## Dependence of the maximum atomic spin moment of Ba2TaFeO6 (P4/mmm) on biaxial strain in the (001) plane

For Ba2TaFeO6 (P4/mmm), the biaxial strain in the (001) plane was sought at which the maximum atomic spin moment equalled 3.745 μB to within 0.008 μB. The maximum atomic spin moment was calculated with PBE using SIESTA. Only the settings -1.5, 0, +1.5 and +3 % were accessible to the calculations.

A first calculation was carried out at 0 % and gave 3.624 μB.

The value was below the target. To establish the direction of change, a second run was made at +1.5 %, and it gave 3.719 μB.

The change was in the right direction but insufficient, so the setting was moved on to +3 %, which gave 3.740 μB.

As this was within the tolerance, the search stopped at that point.